Among 10 films that contain nitrogen, one with an ionisation energy of 2.72 eV, within 0.10 eV, is sought. Calculations with revPBE in SIESTA are run one candidate at a time. All structures come from an earlier relaxation with PBE. The table below shows the band gap for each candidate. The values come from earlier calculations.

| candidate | crystal structure | film | band gap (eV) |
|---|---|---|---|
| Al3GaPN3(11-20) | P3m1 | 5.0 Å | 1.250 |
| SiGeN2O(100) | P2_1 | 14.5 Å | 2.970 |
| GaN(10-10) | wurtzite | 11.2 Å | 1.583 |
| Sc4InN5(110) | I4/mmm | 9.1 Å | 0.913 |
| B2PN(11-20) | R3m | 5.8 Å | 1.208 |
| YScInN3(11-20) | P3m1 | 10.1 Å | 1.070 |
| YSc2N3(010) | Immm | 4.7 Å | 0.548 |
| YSc4N5(100) | C2/m | 9.4 Å | 0.649 |
| Sc2AlN3(001) | Immm | 18.5 Å | 0.709 |
| Ca3BN3(110) | P4/mmm | 7.6 Å | 1.180 |

Earlier results for films that contain nitrogen show a trend. Those with a larger band gap mostly have a higher ionisation energy. We use this to guide the choice.

1. The first candidate is Sc4InN5(110). Its ionisation energy comes out at 3.52 eV.
2. Too high. A crystal with a smaller band gap is next. YSc2N3(010) has 0.548 eV and gives 2.69 eV.

This crystal meets the target. The search took two runs.